# Screening of crystals of three elements for a chosen volume per atom

Which of 12 crystals of three elements has a volume per atom of 25.8 Å³, within 0.7 Å³? To answer this, the volume per atom was calculated for one candidate at a time with PET-MAD-S 1.6 in UPET. For each candidate, the known mean atomic mass is given in the following table.

| candidate | mean atomic mass (u) |
|---|---|
| KBeSb (P6_3/mmc) | 56.6 |
| Al3Ga2Sb5 (C2) | 82.9 |
| Zr2TiSi2 (P4/mbm) | 57.3 |
| VMo3N4 (P2/m) | 49.4 |
| NaAsF4 (R-3m) | 29.0 |
| YPtSb (half-Heusler) | 135.2 |
| PdBiTe (P2_13) | 147.7 |
| CaCdSn2 (Amm2) | 97.5 |
| TiNbAl6 (Cmmm) | 37.8 |
| Al3AsP2 (Cm) | 36.3 |
| InTlSe2 (I4/mcm) | 119.3 |
| Na2AgSb (Cmcm) | 68.9 |

Earlier results for crystals of three elements show that those with a higher mean atomic mass mostly have a larger volume per atom. This trend guided the choice of candidates.

The first candidate is Al3AsP2, with a calculated volume per atom of 21.3 Å³. Since the value is below the target, the next choice is Zr2TiSi2, whose mean atomic mass is higher at 57.3 u. The result is 17.7 Å³. With Zr2TiSi2, the result departs from the target instead of approaching it, so the mean atomic mass cannot be the only factor. Since the value falls short, a candidate with a higher mean atomic mass comes next. That is CaCdSn2 (97.5 u), which gives 28.1 Å³. Joining the last two results by a straight line gives an estimated mean atomic mass of about 88.6 u, and Al3Ga2Sb5, with 82.9 u, is the closest candidate left. Its result is 29.3 Å³. Contrary to the rule of thumb, the value for Al3Ga2Sb5 lies further from the target, which indicates that the mean atomic mass alone does not decide the outcome. As the value is above the target, Na2AgSb is chosen next for its lower mean atomic mass of 68.9 u, and it gives 26.1 Å³. Because this result lies within the tolerance, this crystal is the one sought, identified after five runs.